**Search for a target basal-plane thermal expansion coefficient at 300 K among crystals that contain oxygen**

Calculations with PET-OMAD-S in UPET were used to find which of 13 crystals that contain oxygen has a basal-plane thermal expansion coefficient at 300 K of 5.1 ×10⁻⁶/K, within 0.5 ×10⁻⁶/K. We calculated one candidate at a time.

The table below lists the bulk modulus of each candidate, taken from earlier calculations.

| candidate | structure | bulk modulus (GPa) |
|---|---|---|
| CO2 | I-42d | 145.8 |
| KYO2 | R-3m | 83.8 |
| AlInO3 | P6_3/mmc | 192.0 |
| LiTaO3 | R3c | 128.0 |
| InAuO2 | P6_3/mmc | 132.2 |
| LiTaO3 | P6_322 | 184.4 |
| RbTlO2 | R-3m | 78.5 |
| Al2O3 | R-3c | 236.8 |
| CaMgGe2O6 | R-3 | 111.6 |
| GeO2 | rutile | 227.8 |
| BeO | P4_2/mnm | 198.6 |
| LiAlO2 | R-3m | 140.0 |
| SiO2 | I-42d | 22.1 |

The search is guided by a trend seen in earlier results for crystals that contain oxygen. In these, a higher bulk modulus is mostly accompanied by a smaller basal-plane thermal expansion coefficient at 300 K. InAuO2 was calculated first and gave a basal-plane thermal expansion coefficient at 300 K of 6.6 ×10⁻⁶/K. To lower the result, the next candidate needed a higher bulk modulus. LiAlO2, with 140.0 GPa, gave 12.6 ×10⁻⁶/K. The value for LiAlO2 moved away from the target, which the rule of thumb did not predict. Other factors besides the bulk modulus are involved. To lower the result, the next candidate needed a higher bulk modulus. GeO2, with 227.8 GPa, gave 6.9 ×10⁻⁶/K. Since the value was above the target, we chose a crystal with a higher bulk modulus. The choice was Al2O3, at 236.8 GPa, which gave 4.9 ×10⁻⁶/K. It is therefore the crystal that was looked for. The search required four runs.